Which of 9 films with (110) faces has an electron affinity of 1.929 eV, within 0.090 eV? We calculate the electron affinity one candidate at a time with r2SCAN in GPAW.

We start from the mean nearest-neighbour distance of each candidate, known from earlier calculations:

\begin{tabular}{lrrr}
\hline
candidate & crystal structure & film & mean nearest-neighbour distance (Å) \\
\hline
RbBr(110) & rock salt & 12.4 Å & 3.40 \\
CdGeP2(110) & I-42d & 4.0 Å & 2.31 \\
Li2S(110) & antifluorite & 6.0 Å & 2.41 \\
LiI(110) & rock salt & 10.6 Å & 2.88 \\
CsCl(110) & CsCl type & 8.4 Å & 3.56 \\
ZnS(110) & zinc blende & 5.7 Å & 2.27 \\
CsNa2Bi(110) & Heusler & 5.7 Å & 3.30 \\
HfO2(110) & P4\_2/mnm & 6.9 Å & 1.99 \\
LiCl(110) & rock salt & 9.0 Å & 2.46 \\
\hline
\end{tabular}

The choice is guided by earlier results for films with (110) faces, where a larger mean nearest-neighbour distance mostly went along with a smaller electron affinity. We start with LiCl(110). Its electron affinity comes out as 1.190 eV. Because the result is too low, HfO2(110) is calculated next. Its mean nearest-neighbour distance of 1.99 Å is smaller, and it yields 3.300 eV. Following a straight line through the last two points, we look for a mean nearest-neighbour distance near 2.30 Å. That leads to CdGeP2(110) (2.31 Å), with a result of 4.398 eV. Contrary to the rule of thumb, CdGeP2(110) takes us further from the target. The mean nearest-neighbour distance is clearly not the only factor, and we continue. We are above the target, so we go to Li2S(110), whose mean nearest-neighbour distance of 2.41 Å is larger. This gives 1.905 eV. The value is within the tolerance, so the search ends with this crystal after four runs.